### Finding the pressure that gives VW3Se2S6 (P3m1) a chosen lattice parameter c

The question here is at which pressure the lattice parameter c of VW3Se2S6 (P3m1) comes to 24.7443 Å, to within 0.0500 Å. Calculations with rVV10 in the unnamed code are used to find it. Keep in mind that runs are possible at 0, 1, 2 and 4 GPa and at no other settings.

Our starting point is 0 GPa. There the result is 25.1197 Å. We know that pressure usually shortens the lattice parameters. With the current value too high, this points to 2 GPa as the next setting, and the run there gives 24.5027 Å. A straight line through the last two runs reaches the target at about 1.2 GPa. The nearest setting available is 1 GPa, which gives 24.7717 Å. That lies close enough to the target of 24.7443 Å, and the search is complete after three runs.